A crystal is sought among 9 crystals of space group P1 whose band gap lies within 0.1 eV of 6.4 eV. The candidates are calculated in turn with HSE06@PBE, run in GPAW 26.7.0. The structures were not relaxed with the method used here but were obtained earlier with PBEsol. The mean atomic mass of each candidate is already known and listed below.

```
candidate     mean atomic mass (u)
SiGeSeS3                     45.98
AlGa10SbP12                  50.74
CdHg5Te6                    156.75
ZnBe2Cd3O6                   43.05
MgZnCd2Te2S2                 79.23
Al4In6SbAs8P                 77.45
ZrSi2GeO8                    29.00
Ba2Se3S                      90.61
ZrHf2Si3N8                   46.04
```

For crystals of space group P1, earlier results suggest that a higher mean atomic mass usually comes with a smaller band gap, so the choice follows that trend.

For ZnBe2Cd3O6, chosen first, the result is 2.2 eV. A candidate with a lower mean atomic mass should bring the value up. The next one is ZrSi2GeO8, whose mean atomic mass is 29.00 u, and it gives 6.4 eV. Since this value is within the tolerance of the target, the crystal is the one sought, found after two runs.